The task is to find the pressure at which the lattice parameter c of ReB2 (P6_3/mmc) reaches 7.476 Å, within 0.002 Å. Calculations with LAK in VASP 6.6.1 answer it. Settings are fixed in advance. They are 0, 2, 4 and 8 GPa, and runs are possible at these only.

The opening run uses 8 GPa. It yields 7.457 Å. So far the result is too low. Since pressure usually shortens the lattice parameters, the search moves to 2 GPa. That run gives 7.486 Å. A straight line through the last two runs reaches the target at about 4.1 GPa. The nearest available setting is 4 GPa. It gives 7.476 Å. The result meets the target of 7.476 Å within the tolerance. The search stops after three runs.